Using PBE in CP2K, runs at several settings of the pressure are made until the maximum zone-centre phonon frequency without LO shift of HfNiSi (half-Heusler) lies within 1 cm⁻¹ of 325 cm⁻¹. Calculations are available only at 0, 2, 4 and 8 GPa.

The first run, at 0 GPa, gives 301 cm⁻¹.

The value from the first run, at the end of the range, is too low. The search therefore continues on the one remaining side with 2 GPa, which yields 307 cm⁻¹.

A linear estimate from the last two runs places the target near 8.0 GPa. The closest setting that can be run is 8 GPa, and it gives 326 cm⁻¹.

This run is within the tolerance, and the search concludes after three runs.